### Adjusting biaxial strain in the (001) plane to reach a target density in CuAg11Sn4 (Pmm2)

This search finds the biaxial strain in the (001) plane that brings the density of CuAg11Sn4 (Pmm2) to 9.69 g/cm³, with a tolerance of 0.02 g/cm³. All runs were done with PET-MAD-S 1.6 in UPET 0.3.1. For this question, the choice is limited to -2.4, -1.2, 0, +1.2 and +2.4 %, since those are the only settings at which runs are possible.

Starting at −2.4 %, we obtain 9.85 g/cm³.

At this point the result is too high. It is known that stretching a crystal usually lowers its density. Following that, the next run uses 0 %, and the value there is 9.69 g/cm³. That meets the target within the tolerance, which ends the search after two runs.